In this search, the setting that changes is the biaxial strain in the (0001) plane, and the goal is a band gap of 0.23 eV for SiPbP2 (P3m1), within 0.02 eV. All runs use r2SCAN+rVV10 in VASP 6.6.1. Before these calculations, each structure was relaxed with another method, PBE+D3(BJ). Only the following settings can be computed: -1.6, -0.8, 0, +0.8 and +1.6 %.

A first calculation at 0 % yields 0.35 eV. That is too high, and a single run does not show which way to move, so a second run is made at +0.8 %. It gives 0.42 eV. Drawing a straight line through the two most recent results points to about -1.37 %. We take the closest setting, -1.6 %, and get 0.17 eV. If the result changed in a straight line, the target would lie at about -1.02 %. The run at -0.8 %, the nearest available setting, gives 0.27 eV. The target of 0.23 eV falls in the gap between two neighbouring settings, -1.6 % and -0.8 %. Both results stay outside the tolerance, so no setting qualifies. The best available is -0.8 %, giving 0.27 eV, while a straight-line estimate between the two points to about -1.12 %.